At which share of Ge replaced by Si does the bulk modulus of LiFe6Ge4 (R-3m) come to 128.60 GPa, within 3.00 GPa? This question is addressed by PET-OMat-S calculations performed with UPET 0.3.1. The settings considered here are limited to 25, 50, 75 and 100 %.

At 50 %, the first run returns 144.59 GPa. With the result too high and only one point available, the trend cannot be inferred, so we also calculate at 100 %, obtaining 182.42 GPa. A linear estimate based on the last two runs places the target near 29 %. The closest setting available is 25 %, which yields 130.65 GPa. As this matches 128.60 GPa within the tolerance, the procedure is complete after three runs.

For reference, the complete set of runs is given below in order of execution.

| share replaced (%) | bulk modulus (GPa) |
|---|---|
| 50 | 144.59 |
| 100 | 182.42 |
| 25 | 130.65 |